Finding the biaxial strain in the (11-20) plane that gives Ga2AsP (R3m) a chosen maximum zone-centre phonon frequency without LO shift

We want to find the biaxial strain in the (11-20) plane at which Ga2AsP (R3m) has a maximum zone-centre phonon frequency without LO shift of 363 cm⁻¹, give or take 1 cm⁻¹. To find it, we run PBEsol calculations in the unnamed plane-wave code. The available settings are limited to -1.5, -0.75, 0, +0.75 and +1.5 %.

Our first try is at 0 %, which gives 351 cm⁻¹. Since the value is too low and one run shows no direction, we add a run at -0.75 %. It comes out at 357 cm⁻¹.

A linear estimate from the last two runs points to about -1.50 %. The nearest setting we can use is -1.5 %, and it gives 363 cm⁻¹. The search is complete after three runs. The setting -1.5 % gives 363 cm⁻¹, which meets the target of 363 cm⁻¹.